### Searching crystals of space group P3m1 for a wanted minimum direct gap

I looked for a crystal among 11 crystals of space group P3m1 whose minimum direct gap is 1.55 eV, allowing 0.09 eV either way, using r2SCAN in VASP on one candidate at a time. The mean atomic mass is already known for every candidate and is listed below.

<table>
<tr><th>candidate</th><th>mean atomic mass (u)</th></tr>
<tr><td>Zn3HgSe4</td><td>89.08</td></tr>
<tr><td>Zn5HgSe2S4</td><td>67.81</td></tr>
<tr><td>Y3Sc2BN6</td><td>37.62</td></tr>
<tr><td>MgZn2Se3</td><td>65.33</td></tr>
<tr><td>LiAlO2</td><td>16.48</td></tr>
<tr><td>Ga2BAs3</td><td>62.50</td></tr>
<tr><td>GeSn2Te2Se</td><td>107.37</td></tr>
<tr><td>ZnCd2HgTe4</td><td>125.15</td></tr>
<tr><td>CaGaSiH</td><td>34.72</td></tr>
<tr><td>Al5GaAs6</td><td>54.51</td></tr>
<tr><td>Al5BN6</td><td>19.15</td></tr>
</table>

Among crystals of space group P3m1, a higher mean atomic mass has mostly gone with a smaller minimum direct gap in earlier results, so I let that guide which candidate to try.

For Ga2BAs3, the first candidate, I get 0.33 eV. Too low, so I move to a lower mean atomic mass and pick CaGaSiH (34.72 u). The result is 1.55 eV. This crystal meets the target within the tolerance, and I stopped after two runs.